For Zr3AlMo2N6 (P3m1), the density depends on the strain along [0001] under uniaxial stress. Using PET-OMAD-S in UPET 0.3.1, we search for the strain along [0001] under uniaxial stress that gives 7.516 g/cm³, within 0.005 g/cm³. Consider only -3, -1.5, 0, +1.5 and +3 %, since runs at any other setting are not possible here.

The first run, at 0 %, gives 7.466 g/cm³. The current result is too low. It is known that stretching a crystal usually lowers its density. The search therefore moves to −3 %, which gives 7.527 g/cm³.

The target lies between the results at −3 % and 0 %. The next run is therefore at −1.5 %, between them. It gives 7.501 g/cm³. Result. Between −3 % and −1.5 % there is no further setting, and the target 7.516 g/cm³ lies between their results. Neither is within the tolerance. The best available choice is −3 %, which gives 7.527 g/cm³. Interpolating linearly, the target corresponds to about −2.4 %.